## Selecting from crystals that contain strontium by formation energy

PBEsol calculations in GPAW, one candidate at a time, are used to find which of 11 crystals that contain strontium reaches a formation energy of −0.6249 eV/atom within 0.0900 eV/atom.

Each candidate's volume per atom, taken from earlier calculations, is listed in the table.

| candidate | volume per atom (Å³) |
|---|---|
| Sr6AlInN6 (P-6) | 19.453 |
| Sr3InN3 (P6_3/m) | 19.958 |
| Sr3AlN3 (P6_3/m) | 18.826 |
| SrCa2Ga3Ge3H3 (R3) | 17.708 |
| Sr2MgWO6 (Fm-3m) | 12.320 |
| Sr2CuSeO6 (I4/m) | 11.691 |
| Sr2FePbO6 (I4/m) | 12.892 |
| BaSrRu2O6 (Fm-3m) | 12.282 |
| SrCaSn2O6 (Fm-3m) | 13.142 |
| Sr2CaWO6 (Fm-3m) | 13.989 |
| BaSrTi2O6 (R3m) | 12.327 |

Earlier results show that crystals that contain strontium with a larger volume per atom mostly have a higher formation energy. The selection follows this trend. The first candidate, Sr2MgWO6, gives −2.8233 eV/atom. The result falls short of the target. Next is Sr6AlInN6, with a larger volume per atom of 19.453 Å³, which yields −0.6867 eV/atom. This is the crystal sought, found after two runs.